Goal: a density of states near the Fermi level of 0.788 states/eV per atom for Hf2P (P-62m), within 0.020 states/eV per atom, by choosing the biaxial strain in the (0001) plane. Method: MS2, run in GPAW 26.7.0. These calculations use structures that were relaxed with r2SCAN. Runs are available only at -1.5, 0, +1.5 and +3 %.

The starting point is 0 %. There the value is 0.635 states/eV per atom. The value lies below the target. One point does not fix the direction. So we try +3 % next, which gives 0.880 states/eV per atom. A linear estimate from the last two runs points to about +1.9 %. The closest setting we can use is +1.5 %. The result there is 0.790 states/eV per atom. This meets the target within the tolerance. The search took three runs.